## A search of crystals that contain carbon for a given band gap

The question to be answered is which of 9 crystals that contain carbon has a band gap of 7.598 eV, within 0.200 eV. The band gap is calculated for one candidate at a time with HSE06 in VASP 6.6.1. All structures used here had been relaxed beforehand, with PBEsol.

For all candidates, the mean atomic mass is known in advance. The values are as follows.

```
candidate,mean atomic mass (u)
CO2 (P6_322),14.7
Al2CS (P3m1),24.5
MnCN2 (P-6m2),23.7
BaGeCO (P3m1),59.5
Sn2CO6 (C222),38.4
TiCO4 (Cmmm),20.6
Y3TlC (Pm-3m),96.6
Si7C (R3m),26.1
Na6Mn2AsPC2O14 (Pm),23.1
```

Earlier results for crystals that contain carbon show that those with a higher mean atomic mass mostly have a smaller band gap. This is used to guide the choice of the next candidate.

1. The first candidate is Si7C, and its band gap is found to be 0.000 eV.
2. This is too low, so a crystal with a lower mean atomic mass is taken next: CO2, whose mean atomic mass is 14.7 u. It gives 7.733 eV.

Since the target of 7.598 eV is met within the tolerance, this crystal is taken as the answer.